At which share of K replaced by Na does KHS (Pmc2_1) have a volume per atom of 25.5 Å³? A deviation of up to 0.9 Å³ is accepted. The search uses PBEsol calculations run in VASP 6.6.1. Runs are possible only at the following settings: 0, 25, 75 and 100 %.

The first setting is 25 %. It yields 28.0 Å³.

This is above the target. A second point is needed to see the trend. It is taken at 75 % and gives 23.5 Å³.

The settings 25 % and 75 % are neighbours in the range. The target of 25.5 Å³ lies between their results. Neither result is within the tolerance. The closer one is 75 %, with 23.5 Å³. A straight line between the two results reaches the target at about 53 %.